# Pressure as a route to a target lattice parameter c in Zn3Cd2Te4Se (R3m)

The question is at which pressure the lattice parameter c of Zn3Cd2Te4Se (R3m) reaches 53.026 Å, within 0.030 Å. Calculations with PBEsol in Quantum ESPRESSO answer it. Calculations are available only at 0, 0.5, 1, 1.5 and 2 GPa, so the answer must be chosen from these settings.

The search begins at 0 GPa with a value of 53.494 Å.

It is known that pressure usually shortens the lattice parameters. The present value is too high, so the search moves to 0.5 GPa and obtains 53.332 Å.

A straight line through the two latest results gives about 1.44 GPa for the target. The nearest available setting, 1.5 GPa, yields 53.042 Å.

This meets the target of 53.026 Å within the tolerance, and no further runs are needed.